This section finds the pressure that gives ReMo3S8 (Imm2) a lattice parameter b of 23.38 Å. The tolerance is 0.04 Å. PBE+D3(BJ) calculations in VASP are used. Calculations can be done at 0, 1, 2 and 3 GPa only.

The search begins at 1 GPa, which gives 23.81 Å. So far the value is too high. We know that pressure usually shortens the lattice parameters. The search therefore moves to 3 GPa and obtains 23.39 Å. This lies within the tolerance. The search stops here, after two runs.